At which pressure does the lattice parameter a of WSnSe2S2 (P2/m) reach 5.681 Å, within 0.020 Å? Calculations with optB88-vdW in SIESTA 5.4.2 answer this. Only the values 0, 1, 2 and 4 GPa can be sampled in the calculations.

The search begins at 0 GPa, which gives 5.722 Å. The value so far is too high. We know that pressure usually shortens the lattice parameters. The next run therefore used 2 GPa. It gave 5.556 Å. Since the target falls between the values at 0 GPa and 2 GPa, the next run is at 1 GPa. It gives 5.629 Å. The search stops here with no result within the tolerance. The neighbouring settings 0 GPa and 1 GPa bracket the target of 5.681 Å. The closer one is 0 GPa, at 5.722 Å. A linear estimate between them puts the target at about 0.4 GPa.